So here's the problem: of 12 crystals that contain sulfur, which one has a minimum direct gap of 2.05 eV, to within 0.06 eV? We'll compute the minimum direct gap one candidate at a time, with HSEsol in VASP 6.6.1. We took the structures as relaxed with PBE+D3(BJ) and then ran the calculations on them. What we already know for every candidate is the mean atomic mass, listed here.

| candidate | mean atomic mass (u) |
|---|---|
| In4TeSe2S (P3m1) | 97.11 |
| ZrHfS4 (P-3m1) | 66.33 |
| Al4Te2SeS (P3m1) | 59.27 |
| Bi2Te2S (R-3m) | 141.04 |
| SiSeS (P3m1) | 46.37 |
| WMoS4 (P-6m2) | 68.01 |
| GaInS2 (P-6m2) | 62.17 |
| SnSeS (P2_1/m) | 76.58 |
| HfPtSe3S (Cm) | 107.09 |
| WSeS (P6_3mc) | 98.29 |
| WMoSe2S2 (P-6m2) | 83.64 |
| Sn3Se5S (P3m1) | 87.01 |

We can lean on what is known for crystals that contain sulfur. There, those with a higher mean atomic mass have mostly shown a smaller minimum direct gap, and this guides the choice.

1. We start with SnSeS, and its minimum direct gap comes out at 1.50 eV.
2. We're under the target, so the next candidate should have a lower mean atomic mass. SiSeS has 46.37 u, and it comes out at 2.22 eV.
3. A linear estimate from the last two results points to a mean atomic mass of roughly 53.50 u. So we take Al4Te2SeS, whose mean atomic mass is 59.27 u, and get 2.02 eV.

That meets the target of 2.05 eV within the tolerance, so this crystal is the answer. The search took three runs.